# Selection of a crystal with a specified minimum direct gap from crystals that contain caesium

The question addressed was which of 13 crystals that contain caesium attains a minimum direct gap of 5.0 eV, within 0.2 eV. The minimum direct gap was calculated successively for single candidates, using PBE with VASP. Values of formation energy from earlier calculations are collected below for all candidates.

```
candidate             formation energy (eV/atom)
Cs2NaLaCl6 (Fm-3m)                         -2.19
Cs4TiSnI12 (R-3m)                          -1.16
CsNaF2 (P4/mmm)                            -2.46
Cs2SiF6 (Fm-3m)                            -3.16
CsRbHf2Cu2N4 (I-42m)                       -0.57
CsMgCl3 (P6_3/mmc)                         -2.00
CsPbI3 (Pnma)                              -1.17
CsAg3O2 (P-3m1)                            -0.45
Cs2TlBiBr6 (Fm-3m)                         -1.32
CsRbSn2Br6 (P4/mmm)                        -1.29
CsInTeSe (Fmmm)                            -0.82
Cs2Se (P6_3/mmc)                           -1.01
CsLiZnF4 (P4/mmm)                          -2.50
```

In earlier results for crystals that contain caesium, candidates with a higher formation energy mostly showed a smaller minimum direct gap. The search is directed accordingly.

The search was started with CsAg3O2. Its minimum direct gap was found to be 1.5 eV.

Since the last result was too low, a candidate with a lower formation energy was taken. For Cs2NaLaCl6 (-2.19 eV/atom), 4.7 eV was obtained.

A linear estimate from the last two results placed the target at a formation energy of about -2.35 eV/atom. The nearest candidate left was CsNaF2 (-2.46 eV/atom), which gave 4.1 eV.

The result for CsNaF2 moved away from the target, contrary to the rule of thumb. The formation energy is therefore not the only factor, and the search was continued. A result below the target was obtained, so CsLiZnF4 was selected, having a lower formation energy of -2.50 eV/atom. The calculation gave 4.9 eV.

This crystal is therefore the one that was sought, and the search is ended.